The target is a band gap of 3.61 eV, within 0.30 eV, among 13 crystals of three elements. We evaluate the candidates singly with HSE06@PBE in GPAW. We take the crystal structures as relaxed with PBEsol and do not relax them again.

The known mean atomic mass of all candidates appears in the table below.

| candidate | structure | mean atomic mass (u) |
|---|---|---|
| AgAuS | Cmcm | 112.3 |
| Ge3SnTe4 | Cm | 105.9 |
| MgSiSb2 | I-42d | 74.0 |
| AlAuS3 | Cc | 64.0 |
| SrAs2O6 | P-31m | 37.1 |
| Mg3Se2S | Cmc2_1 | 43.8 |
| MgPbS2 | Pmmn | 73.9 |
| Cs3TlCl6 | Fm-3m | 81.6 |
| RbAuTe | Pmma | 136.7 |
| GeSiC2 | Cm | 31.2 |
| YNbO4 | P2_1 | 41.0 |
| CaSO4 | I4_1/a | 22.7 |
| CaZnF4 | Cmmm | 30.2 |

Earlier results for crystals of three elements show that those with a higher mean atomic mass mostly have a smaller band gap. This guides the choice of candidates. The first candidate is AlAuS3, and its band gap comes out as 0.98 eV. Too low. The next candidate, CaZnF4, has a lower mean atomic mass (30.2 u) and yields 7.47 eV. A linear estimate from the last two results suggests a mean atomic mass of about 50.3 u. Among those left, Mg3Se2S is closest with 43.8 u. Its result is 3.80 eV. It is the crystal the search is after, so no further candidate is checked.